At which biaxial strain in the (0001) plane does the minimum direct gap of HfCdB2O6 (R-3) reach 4.516 eV, within 0.020 eV? Calculations with PBE in SIESTA answer this. The structures used here were relaxed with PBEsol before these calculations were made. Only the values 0, +0.8, +1.6 and +2.4 % can be sampled in the calculations.

The search begins at 0 %, which gives 4.620 eV.

Run one used the outermost setting, and the value came out too high. The remaining settings are all on one side. The search moved to +0.8 %. This run gave 4.502 eV. The value is within the tolerance. No further runs are needed. The search took two runs.